Task: among 14 crystals that contain phosphorus, find one with a band gap of 0.556 eV to within 0.040 eV. Candidates are calculated one after another with LDA in PySCF. All geometries had been relaxed with PBE before this step. Known mean atomic mass values for the candidates:

| candidate | structure | mean atomic mass (u) |
|---|---|---|
| GaP | wurtzite | 50.3 |
| Nb2AsP | Imm2 | 72.9 |
| AlGa2SbP2 | P3m1 | 58.4 |
| AlGaPN | Pmm2 | 35.4 |
| InP | zinc blende | 72.9 |
| Al2SbP | R3m | 51.7 |
| Al2SbP | F-43m | 51.7 |
| KAg2PS4 | I-42m | 51.8 |
| Al3GaSbAs2P | Amm2 | 56.7 |
| SnP | rock salt | 74.8 |
| Y4P2S3 | P-43m | 57.1 |
| SnP | P6_3/mmc | 74.8 |
| In6SbAs4P | P3m1 | 95.1 |
| Al2SbP | P-4m2 | 51.7 |

In earlier results for crystals that contain phosphorus, those with a higher mean atomic mass mostly showed a smaller band gap. So we lean on the mean atomic mass when choosing.

1. First candidate: KAg2PS4, with a band gap of 0.943 eV.
2. Too high, so we chose Nb2AsP, with a higher mean atomic mass of 72.9 u. It gives 0.000 eV.
3. Drawing a straight line through the two latest points suggests a mean atomic mass near 60.5 u. So next is AlGa2SbP2 (58.4 u): 0.000 eV.
4. That falls short. Trying a lower mean atomic mass with Al3GaSbAs2P (56.7 u) gives 0.576 eV.

That settles it: this is the crystal we were looking for.